Which share of O replaced by S gives LiO (P6_3/mmc) the volume per atom we want?

In this exercise, we look for the share of O replaced by S at which LiO (P6_3/mmc) has a volume per atom of 8.331 Å³, to within 0.400 Å³. The calculations use PBEsol in SIESTA. In this exercise, calculations are limited to 0, 25, 50, 75 and 100 %.

Our first run is at 25 %. The result is 10.029 Å³. Too high so far. Since one run says nothing about the direction, we add a run at 50 %. It gives 12.175 Å³.

Fitting a straight line through the last two runs gives about 5 % for the target. The next run is therefore at 0 %, the nearest available setting, and gives 8.171 Å³. That meets the target of 8.331 Å³ within the tolerance, and the search ends.